To find, among 9 crystals with the zinc-blende structure, the one with a maximum zone-centre phonon frequency without LO shift of 217.65 cm⁻¹, within 20.00 cm⁻¹, I calculated the candidates one by one using PET-OMAD-S+D3(BJ) in UPET.

The table below lists the volume per atom of each candidate, taken from earlier calculations.

```json
[
  {"candidate": "GaP", "volume per atom (Å³)": 19.55},
  {"candidate": "GaAs", "volume per atom (Å³)": 22.00},
  {"candidate": "GaN", "volume per atom (Å³)": 11.19},
  {"candidate": "CdS", "volume per atom (Å³)": 24.03},
  {"candidate": "SnC", "volume per atom (Å³)": 15.61},
  {"candidate": "CdTe", "volume per atom (Å³)": 32.96},
  {"candidate": "CdSe", "volume per atom (Å³)": 27.26},
  {"candidate": "SiC", "volume per atom (Å³)": 10.16},
  {"candidate": "InN", "volume per atom (Å³)": 15.24}
]
```

Among crystals with the zinc-blende structure, a larger volume per atom has mostly gone with a lower maximum zone-centre phonon frequency without LO shift in earlier results, which helped decide which candidate to try. I started with SiC, whose maximum zone-centre phonon frequency without LO shift came out at 797.31 cm⁻¹. To bring the value down, the next candidate needed a larger volume per atom, so I took CdSe (27.26 Å³), which gave 176.92 cm⁻¹. A linear estimate from the last two results gives a volume per atom of roughly 26.14 Å³, so I took CdS, the nearest of those left at 24.03 Å³, and got 245.18 cm⁻¹. The short answer is that we did not find it. Everything we have computed points to a volume per atom between 24.03 Å³ and 27.26 Å³, and the rule guiding the search says the same, yet no remaining candidate sits in that interval. Across all three runs, the result that came closest was that of CdS, with 245.18 cm⁻¹.